Target band gap of Si2N2O (Cmc2_1): scan in strain along [100] under uniaxial stress

This section finds the strain along [100] under uniaxial stress giving Si2N2O (Cmc2_1) a band gap of 6.30 eV, within 0.01 eV, using HSE06@PBE calculations in GPAW. Crystal structures were relaxed with PBE before these calculations. The permitted settings are -1, 0, +1 and +2 %. No other values can be requested.

The search starts at 0 %, which gives 6.40 eV. This is too high. A single run does not show which direction lowers the value, so a second run is made at +1 %. It gives 6.31 eV. This value meets the target within the tolerance, and the search is finished after two runs.